The question is at which biaxial strain in the (0001) plane the in-plane stress of Mo4Te4Se3S (P3m1) reaches -3.1 GPa, to within 0.3 GPa. Calculations with VASP at the PBE+D3(BJ) level are used to answer it. Calculations are, however, available only at -1.6, -0.8, +0.8 and +1.6 %, so the answer must be drawn from these settings alone.

The calculation at -0.8 % returns -1.6 GPa.

Because more stretching needs more tensile stress, a value that is too high indicates which side of the range to explore. The next run, at -1.6 %, yields -3.3 GPa. With the target met to within the tolerance, nothing further is required.